At which biaxial strain in the (0001) plane does the volume per atom of GaSe (R3m) reach 24.27 Å³, within 0.07 Å³? We answer this with PBE+D3(BJ) calculations in VASP. The choice of settings is limited to -2, -1, 0, +1 and +2 %.

Starting at 0 % gives 24.42 Å³.

The value so far is too high. Since stretching a crystal usually gives it more volume, the next run uses -1 %. It gives 24.07 Å³.

No available setting meets the target of 24.27 Å³. It lies between the results for the neighbouring settings -1 % and 0 %, but both miss the tolerance. The best of the two is 0 %, which gives 24.42 Å³. Linear interpolation places the target near -0.4 %.